This entry records a search among 12 crystals of space group Fm-3m that contain fluorine for one with a band gap of 4.98 eV, within 0.30 eV. Candidates are calculated one after another with PBEsol, using FLEUR MaX-R8.1. These calculations start from structures that had already been relaxed with PBE.

The mean atomic mass of each candidate is already known and is listed below.

| candidate | mean atomic mass (u) |
|---|---|
| Rb2CdHgF6 | 59.8 |
| Rb2CaMgF6 | 34.9 |
| Cs2RbYF6 | 55.4 |
| Na2LiAlF6 | 19.4 |
| K2SiF6 | 24.5 |
| Cs2GaTlF6 | 65.4 |
| LiInTl2F6 | 64.5 |
| LaF3 | 49.0 |
| TiTl2AgF6 | 67.8 |
| Cs2NaInF6 | 51.8 |
| RbIn2MoF6 | 52.5 |
| Cs2NaGaF6 | 47.3 |

Among crystals of space group Fm-3m that contain fluorine, a higher mean atomic mass has mostly gone with a smaller band gap in earlier results. The search uses this to pick the next candidate. Starting with K2SiF6, the result is 7.14 eV. Since this lies above the target, the next candidate is Rb2CaMgF6, with a higher mean atomic mass of 34.9 u. It gives 6.58 eV. A straight line through the last two results puts the target at a mean atomic mass of about 64.6 u. Of the candidates left, LiInTl2F6 comes nearest (64.5 u), and it gives 3.97 eV. On a linear estimate, the target corresponds to a mean atomic mass near 53.0 u. Among the remaining crystals RbIn2MoF6 is closest, at 52.5 u, and its result is 0.00 eV. Contrary to the rule of thumb, RbIn2MoF6 takes the value further from the target. Evidently the mean atomic mass is not the only factor. As the result is too low, the search moves to a lower mean atomic mass, choosing Cs2NaGaF6 (47.3 u). This gives 5.63 eV. The last two results, joined by a straight line, reach the target at a mean atomic mass of approximately 47.9 u. The next candidate is therefore LaF3 (49.0 u), giving 4.98 eV. This is the crystal that matches 4.98 eV, so the search finishes here.